Screening silicon vacancies for a target defect formation energy

Out of 9 silicon vacancies, the goal is one with a defect formation energy of 1.9 eV, within 0.2 eV. Candidates are calculated one after another with SevenNet-l3i5 in SevenNet 0.13.0.

Here are the outward shifts of the neighbours of the candidates, taken from calculations done before:

| candidate | crystal structure | defect | mean outward shift of neighbours (Å) |
|---|---|---|---|
| Si7C | Amm2 | Si vacancy (site 2 of 5), cell of 31 atoms | -0.312 |
| Si5SnC6 | P3m1 | Si vacancy (site 2 of 5), cell of 35 atoms | 0.357 |
| TaSiAs | P4/nmm | Si vacancy, cell of 23 atoms | -0.051 |
| SiGe3 | R-3m | Si vacancy, cell of 31 atoms | -0.543 |
| Si5GeN8 | R-3m | Si vacancy (4-fold site), cell of 27 atoms | 0.251 |
| TiSi5C6 | P3m1 | Si vacancy (site 1 of 5), cell of 47 atoms | 0.274 |
| CoNiSi4 | R-3m | Si vacancy (4-fold site), cell of 23 atoms | 0.012 |
| RuSi | CsCl type | Si vacancy, cell of 31 atoms | 0.057 |
| Li4Mg2SiSn | Cmm2 | Si vacancy, cell of 31 atoms | 0.056 |

For silicon vacancies, previous results suggest that the outward shift of the neighbours and the defect formation energy tend to rise together. So a candidate with a larger outward shift of the neighbours is likely to have a higher defect formation energy as well.

Starting with the Si vacancy in TiSi5C6, the result is 6.4 eV.

We are above the target, so I chose the Si vacancy in TaSiAs, which has a smaller outward shift of the neighbours (-0.051 Å). The calculation gives 2.0 eV.

So this crystal is the one, found after two runs.